To find the pressure that brings the lattice parameter c of VMnO3 (R-3) to 14.069 Å (within 0.010 Å), I ran a series of PBE calculations in SIESTA. For this I'm restricted to runs at 0, 1.5, 3 and 6 GPa.

I started at 0 GPa and got 14.170 Å. The result so far is too high, and pressure usually shortens the lattice parameters. That points to 1.5 GPa, and the run there gave 14.116 Å.

Fitting a straight line to the last two points puts the target near 2.8 GPa, so I ran the closest available setting, 3 GPa, and got 14.064 Å. That is within the tolerance, so I stopped there.